# Crystals that contain lanthanum screened for formation energy

We look for a formation energy of -3.6217 eV/atom, within 0.1000 eV/atom, among 9 crystals that contain lanthanum. Each candidate gets its own r2SCAN calculation in VASP 6.6.1.

Below are the candidates with their mean nearest-neighbour distance, taken from earlier calculations.

```
candidate     structure  mean nearest-neighbour distance (Å)
Ba2LaTaCu2O8     P4/mmm                                2.146
La2Y2Si3          P-6m2                                2.789
LaCuSO           P4/nmm                                2.381
La2ScAl3O9        P-3m1                                2.009
LaLu2AlO6            R3                                2.049
LaAg2              Imma                                2.948
La2Mg3Cd5          Amm2                                2.928
LaZnPO             R-3m                                2.418
La3Sc2TiO9         Cmmm                                2.115
```

For crystals that contain lanthanum, mean nearest-neighbour distance and formation energy mostly rise together in earlier results. A larger mean nearest-neighbour distance thus points to a higher formation energy. This rule is limited to crystals that contain lanthanum.

La2Mg3Cd5 is calculated first and gives -0.2238 eV/atom.

This is too high. The next candidate should have a smaller mean nearest-neighbour distance. LaLu2AlO6, at 2.049 Å, gives -3.5666 eV/atom.

This crystal meets the target. No further candidates are needed.